Which of 10 films with (11-20) faces has an electron affinity of 3.17 eV, within 0.10 eV? The electron affinity is calculated with PBE0@PBE in GPAW 26.7.0, one candidate at a time. The geometries used here were relaxed with PBE in an earlier step.

From earlier calculations, the candidates have the following band gaps:

```json
[
  {"candidate": "MgZnO2(11-20)", "crystal structure": "P3m1", "film": "9.9 Å", "band gap (eV)": 4.5},
  {"candidate": "SrPbCl4(11-20)", "crystal structure": "–", "film": "8 Å, Pb at the surface", "band gap (eV)": 5.5},
  {"candidate": "CsMgHCl2(11-20)", "crystal structure": "–", "film": "7 Å, H at the surface", "band gap (eV)": 5.9},
  {"candidate": "GaAlP2(11-20)", "crystal structure": "P3m1", "film": "9.7 Å", "band gap (eV)": 3.0},
  {"candidate": "SnPbTeSe(11-20)", "crystal structure": "R3m", "film": "4.5 Å", "band gap (eV)": 2.4},
  {"candidate": "Li2NbBiO6(11-20)", "crystal structure": "R-3", "film": "7.9 Å", "band gap (eV)": 3.1},
  {"candidate": "Sr2ClF3(11-20)", "crystal structure": "R3m", "film": "6.3 Å", "band gap (eV)": 6.9},
  {"candidate": "MgZnSe2(11-20)", "crystal structure": "P3m1", "film": "4.1 Å", "band gap (eV)": 4.6},
  {"candidate": "SiSnC2(11-20)", "crystal structure": "P6_3mc", "film": "8.4 Å", "band gap (eV)": 1.4},
  {"candidate": "AlGa2As2P(11-20)", "crystal structure": "P3m1", "film": "4.0 Å", "band gap (eV)": 3.2}
]
```

The choice draws on earlier results for films with (11-20) faces: there, a larger band gap usually comes with a smaller electron affinity.

The first candidate is MgZnSe2(11-20), with an electron affinity of 2.78 eV.

A smaller band gap should raise the result, so MgZnO2(11-20) (4.5 eV) follows and gives 3.15 eV.

This crystal fits the target, and no further candidates are needed.